The task is to pick, from 11 crystals that contain niobium, one with a density of states near the Fermi level of 0.803 states/eV per atom, allowing 0.020 states/eV per atom either way. The density of states near the Fermi level of each candidate is calculated with HISS in the unnamed plane-wave code, one at a time. The structures themselves come from an earlier relaxation with r2SCAN, not from the method used for the properties.

For each candidate we already know the mean atomic mass, as the following table shows.

```
candidate          mean atomic mass (u)
NbWSi2C4 (P3m1)                    47.6
Nb5W2 (I4/mmm)                    118.9
TaNb4CN4 (P3m1)                    62.1
Ta3Nb2 (I4/mmm)                   145.7
Nb4Sn3 (I4/mmm)                   104.0
TaNb4Mo5 (P4/mmm)                 103.2
NbAl5Ni2 (I4/mmm)                  43.2
Ti3Nb3Si4 (Amm2)                   53.5
ZrNb3Al2C2 (P3m1)                  56.0
Nb8Au (I4/mmm)                    104.5
Ta2NbWSi4 (Pmm2)                   93.9
```

Earlier results for crystals that contain niobium show that those with a higher mean atomic mass mostly have a higher density of states near the Fermi level. We used this to guide our choice of candidates.

1. We begin the search with Ta3Nb2 and obtain a density of states near the Fermi level of 1.127 states/eV per atom.
2. That is too high. The next candidate should have a lower mean atomic mass, so we choose Nb8Au, with 104.5 u, and obtain 0.676 states/eV per atom.
3. A straight line through the last two results puts the target at a mean atomic mass of about 116.1 u. Of the candidates left, Nb5W2 comes nearest, with 118.9 u, and it gives 0.801 states/eV per atom.

This is the crystal we were looking for, so the search ends here after three runs.